Among 16 crystals that contain lithium, we look for one with a density of 4.0 g/cm³, within 0.3 g/cm³, calculating each candidate separately with PBEsol in GPAW 26.7.0. For every candidate, the mean atomic mass is known in advance and given below.

| candidate | mean atomic mass (u) |
|---|---|
| LiGaSe2 (I-42d) | 58.7 |
| Li9Bi2Sb (Immm) | 50.2 |
| LiAg2As (Heusler) | 74.4 |
| LiPd2Sb (Heusler) | 85.4 |
| LiAgSe3C (Cc) | 60.6 |
| LiInTe2 (R3m) | 94.2 |
| Li2AlInSeS3 (P1) | 41.4 |
| LiGaS2 (Pca2_1) | 35.2 |
| LiAgPtH2 (C2/c) | 62.4 |
| LiGaTe2 (P-4m2) | 83.0 |
| Li2Si (R-3m) | 14.0 |
| LiZnAl (P4mm) | 33.1 |
| LiHg2 (P6/mmm) | 136.0 |
| Rb2Li2AsBr (R3m) | 56.6 |
| LiMgSn (P6_3/mmc) | 50.0 |
| Li4Mg (C2/m) | 10.4 |

For crystals that contain lithium, earlier results suggest that the mean atomic mass and the density tend to rise together. Candidates with a higher mean atomic mass are therefore expected to have a higher density.

The first candidate is LiZnAl, and its density comes out as 3.3 g/cm³. Since the value is too low, we turn to Li2AlInSeS3, with a higher mean atomic mass of 41.4 u. The result is 3.1 g/cm³. The result for Li2AlInSeS3 moved away from the target, against the rule of thumb, so the mean atomic mass does not account for everything. The search goes on. To bring the value up, the search moves to a higher mean atomic mass. With 50.0 u, LiMgSn is chosen, and it gives 3.9 g/cm³. This is the crystal that was sought, and no further candidates need to be checked.